The task is to find, among 11 crystals of space group P-3m1, a crystal with an elastic constant C12 of 67 GPa. The tolerance is 5 GPa. The calculations use PBEsol in CP2K 2026.2, one candidate at a time. The following table lists the volume per atom of the candidates. Each value is taken from earlier calculations.

\begin{tabular}{lr}
\hline
candidate & volume per atom (Å³) \\
\hline
CrAgS2 & 16.598 \\
Cd3P2 & 21.172 \\
CsMo2BiO8 & 22.433 \\
Zn2PbN2 & 13.930 \\
AlIn2Sb3 & 26.864 \\
SiGe & 21.858 \\
ZrPb2O6 & 12.471 \\
Al2GaInO6 & 10.409 \\
Al2GaInS6 & 19.807 \\
Lu2O3 & 12.510 \\
Y2O3 & 13.328 \\
\hline
\end{tabular}

Earlier results for crystals of space group P-3m1 help here. In them, volume per atom and elastic constant C12 mostly move in opposite directions. The choice of candidate follows from this.

1. First, Zn2PbN2 is calculated. Its elastic constant C12 is 79 GPa.
2. This result is too high. A crystal with a larger volume per atom is tried next. That is CrAgS2, with a volume per atom of 16.598 Å³. It gives 69 GPa.

The result lies within the tolerance. So this is the crystal sought.